Screening crystals that contain carbon for a target maximum zone-centre phonon frequency without LO shift

Which of the 13 crystals that contain carbon reaches a maximum zone-centre phonon frequency without LO shift of 884.41 cm⁻¹, within 20.00 cm⁻¹? To answer this, SevenNet-l3i5 calculations in SevenNet 0.13.0 are run for one candidate at a time. For each candidate, the mean nearest-neighbour distance is already known from earlier calculations:

```
candidate,structure,mean nearest-neighbour distance (Å)
TaCrCN,R3m,2.0639
Zr2TiVC4,Pmmm,2.2464
Eu2Sc2As2C,P-6m2,2.6170
NdNi3C,Pm-3m,2.1713
NbSi7C8,P3m1,1.9098
SiGe3C2,P6_3/mmc,2.2628
ErRh3C,Pm-3m,2.2571
GeSn2C,Cm,2.3524
HfTaNbC3,I4mm,2.2449
Hf2Nb2CrC5,R3m,2.2216
Cd3TeC,Pmmm,2.4828
Si5C7,Cm,1.7095
Cr2Mo2C3,C2/m,1.9955
```

For crystals that contain carbon, earlier results point to a link: a larger mean nearest-neighbour distance usually comes with a lower maximum zone-centre phonon frequency without LO shift. The search uses this as a guide.

First in line is TaCrCN, whose maximum zone-centre phonon frequency without LO shift is 744.14 cm⁻¹.

The value lies below the target, so the search turns to a smaller mean nearest-neighbour distance and takes NbSi7C8, at 1.9098 Å. This gives 882.58 cm⁻¹.

That value lies close enough to 884.41 cm⁻¹, and this crystal ends the search after two runs.